Screening crystals that contain selenium for a target band gap

Which of these 12 crystals that contain selenium comes to a band gap of 1.241 eV within 0.100 eV? Candidates are taken one at a time, with HSE06+D3(BJ) calculations in VASP 6.6.1. These runs used structures relaxed previously with PBEsol. For guidance, the known mean atomic mass of each candidate:

| candidate | structure | mean atomic mass (u) |
|---|---|---|
| Cd4Te3Se | P3m1 | 113.93 |
| Na3BiSe4 | I-43m | 74.23 |
| Mg4TeSe3 | Cm | 57.72 |
| CdHgTeSe | R3m | 129.89 |
| MgSe | rock salt | 51.64 |
| Hg4Te3Se | P3m1 | 158.02 |
| AgSbSe2 | P3m1 | 96.89 |
| ZnCu2SnSe2S2 | P1 | 66.66 |
| Li8Se3O | Pm-3m | 25.70 |
| Zn4Te3Se | P3m1 | 90.41 |
| BeCdTeSe | P3m1 | 82.00 |
| Zn2Cd2SeS3 | P3m1 | 66.34 |

Earlier results for crystals that contain selenium show that those with a higher mean atomic mass mostly have a smaller band gap, which guides the choice here. We begin with AgSbSe2. Its band gap is calculated as 0.731 eV. Below target, hence a candidate with a lower mean atomic mass: BeCdTeSe, with 82.00 u, giving 1.226 eV. This crystal is the one sought, and the search ends.